# Which of the crystals of space group Amm2 that contain nitrogen has the mean nearest-neighbour distance we are after?

We are looking for a crystal with a mean nearest-neighbour distance of 2.0673 Å, within 0.0050 Å, among 10 crystals of space group Amm2 that contain nitrogen. The mean nearest-neighbour distance of each candidate is calculated with PBE in VASP 6.6.1, one by one.

Each candidate's mean atomic mass is known in advance, as the table shows:

| candidate | mean atomic mass (u) |
|---|---|
| Hf3Ti2NbN6 | 67 |
| Nb7WCN5 | 65 |
| Sc2Al2GaInN6 | 34 |
| HfTi3CN | 58 |
| TaV2CN2 | 54 |
| Al2Ga2PN3 | 33 |
| ZrHf2Ti3C2N4 | 56 |
| Pb4Bi2PN | 161 |
| Ta2WCN2 | 98 |
| Sc6AlIn3N10 | 39 |

For crystals of space group Amm2 that contain nitrogen, earlier results show that mean atomic mass and mean nearest-neighbour distance tend to rise together: a higher mean atomic mass mostly means a larger mean nearest-neighbour distance. We use this to pick the next candidate.

First up is ZrHf2Ti3C2N4, and its mean nearest-neighbour distance is 2.1644 Å. The value lies above the target. A crystal with a lower mean atomic mass should help, so Sc6AlIn3N10 (39 u) is next, giving 2.2050 Å. Contrary to the rule of thumb, Sc6AlIn3N10 takes us further from the target. The mean atomic mass is clearly not the whole story, but the search continues. With the result too high, Al2Ga2PN3 came next because of its lower mean atomic mass (33 u). It gave 1.9993 Å. Since the value falls short, we look for a higher mean atomic mass and choose Sc2Al2GaInN6, with 34 u. Its result is 2.0704 Å. That matches the target of 2.0673 Å, so this crystal is the one the search was after.